The following question is considered: which of 13 point defects in crystals that contain oxygen has a change in volume per atom of 42.8 %, within 0.3 %? The change in volume per atom is obtained with r2SCAN in the unnamed plane-wave code, one candidate after another. Earlier calculations provide the distance to the site's neighbours for every candidate. These values are collected in the following table.

```
candidate	crystal structure	defect	mean distance to neighbours (Å)
ZnGaNO	Pca2_1	P-doped, cell of 32 atoms	2.231
IrWO5	Amm2	Nb-doped, cell of 28 atoms	1.983
BaRu2O6	P-31m	Fe-doped, cell of 27 atoms	1.847
In2O3	R-3c	25% Li	2.206
HfO2	P4_2/nmc	12.5% V	1.852
Sr2ScBiO6	R-3	Lu-doped, cell of 40 atoms	2.288
MoPbO4	I4_1/a	W-doped, cell of 24 atoms	1.787
NaHO	P2_1/m	12.5% Ba	2.896
MnNiHO3	Cmc2_1	Al-doped, cell of 24 atoms	1.871
LiC2O2	C2/m	Si-doped, cell of 50 atoms	1.554
Ni2SiO4	spinel	S-doped, cell of 28 atoms	2.084
ScNbO4	P2/c	Ca-doped, cell of 24 atoms	2.296
In2Ge2O7	C2/m	Bi-doped, cell of 33 atoms	2.081
```

Earlier results for point defects in crystals that contain oxygen show that those with a larger distance to the site's neighbours mostly have a larger change in volume per atom. This is used to guide the choice of candidates. A value of 2.1 % results for Bi-doped In2Ge2O7, the first candidate. To raise the result, a crystal with a larger distance to the site's neighbours is required, and NaHO with 12.5% Ba, with 2.896 Å, is selected. It gives 42.7 %. This crystal is therefore the one that was sought, and the search ends.